Among 13 crystals that contain sulfur, is there one whose effective hole mass comes to 0.15 mₑ, within 0.03 mₑ? The effective hole mass of each candidate is worked out in turn, using PBEsol in VASP. The band gap of every candidate is known from earlier calculations and is listed here.

```
candidate	band gap (eV)
ZnCd5Se4S2 (P3m1)	0.58
MgCd5Se4S2 (P3m1)	0.76
Zn5TeS4 (I-4m2)	1.01
MgCdTeS (Pmm2)	1.08
HfSnSO2 (P4/mmm)	0.62
MgCu2SnS4 (I-4)	0.34
Cd6TeS5 (P31m)	0.88
Y3AgTeSeS3 (P-6)	1.61
Al2Ag2S3O (C2)	1.82
Zn6Te2Se3S (P3m1)	0.37
KLaS2 (R-3m)	2.54
Cd8Te3Se4S (P3m1)	0.32
AlInCdTe2S2 (C2)	1.10
```

For crystals that contain sulfur, past results indicate that the band gap and the effective hole mass tend to rise together. A larger band gap therefore points to a larger effective hole mass, which informs the next choice.

We start with MgCd5Se4S2, which gives 0.29 mₑ. That is too high, so the next candidate should have a smaller band gap: ZnCd5Se4S2, with 0.58 eV. It gives 0.23 mₑ. A linear estimate from the two latest results places the target at about 0.34 eV in band gap. MgCu2SnS4, at 0.34 eV, is the closest remaining candidate, giving 0.27 mₑ. The result for MgCu2SnS4 is further from the target than before, against the rule of thumb, which means the band gap does not tell the whole story. The search goes on regardless. To bring the value down, the next choice has a smaller band gap: Cd8Te3Se4S, at 0.32 eV, giving 0.14 mₑ. With that result, the search has found its crystal, after four runs.